## Selecting a crystal by density of states near the Fermi level from a set of crystals of space group P-6m2

The task is to pick from 11 crystals of space group P-6m2 the one whose density of states near the Fermi level comes within 0.03 states/eV per atom of 0.32 states/eV per atom. Calculations with PBEsol in Quantum ESPRESSO 7.5 are run for one candidate at a time. Earlier calculations give the mean nearest-neighbour distance of each candidate, as listed in the table below.

```
candidate   mean nearest-neighbour distance (Å)
Ta3W2N5                                    2.20
Sc2TlAs2P                                  2.58
BaY2Zr                                     3.33
Ti4AlGeC2                                  2.27
TiTa2Nb2N5                                 2.19
Mn3Fe3Ge2                                  2.47
Co4AsC2Cl                                  2.08
In2CdSnO6                                  2.07
Ta4VN5                                     2.18
Ba6NaLiN2                                  2.97
Sc2MnSO3                                   2.09
```

The search is guided by a trend seen in earlier results for crystals of space group P-6m2. In these, the ones with a larger mean nearest-neighbour distance mostly have a higher density of states near the Fermi level as well.

The first candidate is In2CdSnO6, and its density of states near the Fermi level comes out as 0.10 states/eV per atom. We are below the target and therefore move to a larger mean nearest-neighbour distance. For Ti4AlGeC2, at 2.27 Å, we find 0.38 states/eV per atom. A straight line through the last two results puts the target at a mean nearest-neighbour distance of about 2.23 Å. Of the candidates left, Ta3W2N5 comes nearest with 2.20 Å, and it gives 0.36 states/eV per atom. Since the result is too high, we choose Ta4VN5, whose mean nearest-neighbour distance of 2.18 Å is smaller. The calculation gives 0.07 states/eV per atom. This is too low, so we turn to a crystal with a larger mean nearest-neighbour distance: TiTa2Nb2N5, whose mean nearest-neighbour distance is 2.19 Å. It gives 0.31 states/eV per atom. This is the crystal we were looking for, and it took five runs to find it.